Which of 13 crystals that contain caesium has a band gap of 3.954 eV, within 0.200 eV? To answer this, the band gap of one candidate after another is calculated with HSE06@PBE in GPAW. Structural relaxation was carried out in advance with PBEsol, and the values were calculated for those structures. The following table lists the candidates together with their known mean atomic mass.

```json
[
  {"candidate": "Cs2CdSe2O6", "structure": "R-3m", "mean atomic mass (u)": 57},
  {"candidate": "CsNaF2", "structure": "P4/mmm", "mean atomic mass (u)": 48},
  {"candidate": "Cs2SnBr3Cl3", "structure": "Fmm2", "mean atomic mass (u)": 81},
  {"candidate": "Cs2SnF6", "structure": "P-3m1", "mean atomic mass (u)": 55},
  {"candidate": "Cs2Ga2Br3Cl3", "structure": "Fmm2", "mean atomic mass (u)": 75},
  {"candidate": "Cs2PbO3", "structure": "Cmcm", "mean atomic mass (u)": 87},
  {"candidate": "Cs2S", "structure": "Pnma", "mean atomic mass (u)": 99},
  {"candidate": "CsLiTa2O6", "structure": "P4/mmm", "mean atomic mass (u)": 60},
  {"candidate": "Cs2Pt3Se2S2", "structure": "Fmm2", "mean atomic mass (u)": 119},
  {"candidate": "CsTlSnCl6", "structure": "F-43m", "mean atomic mass (u)": 74},
  {"candidate": "Cs2PtI4", "structure": "P4/mmm", "mean atomic mass (u)": 138},
  {"candidate": "CsNaSn2Cl6", "structure": "P4/mmm", "mean atomic mass (u)": 61},
  {"candidate": "Cs2SiAsP", "structure": "Ima2", "mean atomic mass (u)": 80}
]
```

Earlier results for crystals that contain caesium show that those with a higher mean atomic mass mostly have a smaller band gap. This trend guides the choice of the next candidate.

1. Starting with Cs2PtI4, we obtain 2.352 eV.
2. As the result falls short of the target, we turn to a crystal with a lower mean atomic mass, namely Cs2Pt3Se2S2 (119 u), which yields 2.409 eV.
3. Since the last result is too low, Cs2S is chosen next for its lower mean atomic mass of 99 u. The calculation gives 3.323 eV.
4. Joining the last two results with a straight line points to a mean atomic mass of about 85 u. Among those still untried, Cs2PbO3 (87 u) is nearest, and its result is 2.968 eV.
5. Against the rule of thumb, Cs2PbO3 gave a value further from the target. The mean atomic mass alone does not decide the outcome, and the search goes on. To raise the value toward the target, we move to a lower mean atomic mass with CsTlSnCl6, whose mean atomic mass is 74 u. Its result is 3.828 eV.

That value is close enough to the target of 3.954 eV, so this crystal is the one sought.